At what strain along [010] under uniaxial stress does the minimum direct gap of Zr3Hf3N4O6 (Cm) come to 4.36 eV, within 0.01 eV? To answer this, we carried out HSE06@PBE calculations with GPAW. All structures were taken from an earlier relaxation with r2SCAN. The setting can take only the values 0, +1, +2 and +3 %, and no other values were available for the calculations.

At 0 %, the first calculation yields 4.52 eV. Because the first run was made at an extreme setting and its value came out too high, the search can move in one direction only. With +1 %, the result is 4.46 eV. Fitting a straight line to the last two points gives an estimate of about +2.7 %. The next run is at the nearest available setting, +3 %, and gives 4.36 eV. This is within the tolerance, so the search is complete.